### Finding a chosen shear modulus in one of the crystals of two elements

The task is to find a crystal with a shear modulus of 80.5 GPa, within 4.0 GPa, among 12 crystals of two elements. Calculations run one by one with PET-OMat-S in UPET.

For each candidate, the mean nearest-neighbour distance is already known from earlier calculations. The values are:

```
candidate           mean nearest-neighbour distance (Å)
Ti5Co (R-3m)                                      2.545
BN (wurtzite)                                     1.566
PtAs2 (Pa-3)                                      2.476
CaLi2 (P6_3/mmc)                                  3.252
NiCu6 (C2/m)                                      2.521
CrCo2 (I4/mmm)                                    2.463
Ag2Pb3 (P-3m1)                                    3.070
In2Co3 (R-3m)                                     2.543
GeO2 (P3_221)                                     1.766
Co3Pb2 (R-3m)                                     2.577
BeAu (CsCl type)                                  2.565
TiCo3 (Cu3Au type)                                2.527
```

Known trend for crystals of two elements: as mean nearest-neighbour distance rises, shear modulus mostly falls. The choice of candidates follows this. Ag2Pb3 is calculated first. It gives 7.8 GPa. Too low. So the next pick has a smaller mean nearest-neighbour distance. Co3Pb2, with 2.577 Å, gives 26.0 GPa. The result is below the target. CrCo2 has a smaller mean nearest-neighbour distance (2.463 Å) and is tried next. It gives 110.7 GPa. By a straight line through the last two points, the target lies at a mean nearest-neighbour distance of about 2.504 Å. The next pick is NiCu6 (2.521 Å), which gives 55.9 GPa. The value is too low, so the search moves to a smaller mean nearest-neighbour distance. PtAs2 has 2.476 Å, and its result is 77.8 GPa. This is the crystal the search was for. The search ends.